We look for a crystal among 10 crystals that contain nitrogen with an effective electron mass of 0.203 mₑ, to within 0.010 mₑ. Each candidate is calculated separately, using PBEsol in Elk. The following table gives the minimum direct gap for each candidate, as obtained in earlier calculations.

| candidate | minimum direct gap (eV) |
|---|---|
| GaN (zinc blende) | 1.7 |
| ScInN2 (P4/mmm) | 0.9 |
| YScInN3 (P3m1) | 2.0 |
| KMgScN2 (P-4m2) | 2.4 |
| AlN (NiAs type) | 5.0 |
| ScIn2N3 (P-3m1) | 1.2 |
| KYMgN2 (P-4m2) | 1.5 |
| GaAl3N4 (P-43m) | 3.3 |
| ScInN2 (P3m1) | 1.4 |
| ScInN2 (R-3m) | 2.5 |

For crystals that contain nitrogen, earlier results suggest that the effective electron mass is mostly larger when the minimum direct gap is larger. The choice of candidates follows this trend.

For the first candidate, ScInN2 (P4/mmm), the calculation gives 0.113 mₑ. Too low, so we choose a larger minimum direct gap. The next candidate is KYMgN2 (1.5 eV), which gives 0.323 mₑ. A straight line through the last two results puts the target at a minimum direct gap of about 1.2 eV. Of the candidates left, ScIn2N3 comes nearest (1.2 eV), and it gives 0.157 mₑ. A linear estimate based on the last two results points to a minimum direct gap of about 1.3 eV. The nearest candidate still available is ScInN2 (P3m1), with 1.4 eV. It gives 0.202 mₑ. Its result is within the tolerance, so the search stops here with this crystal as the answer.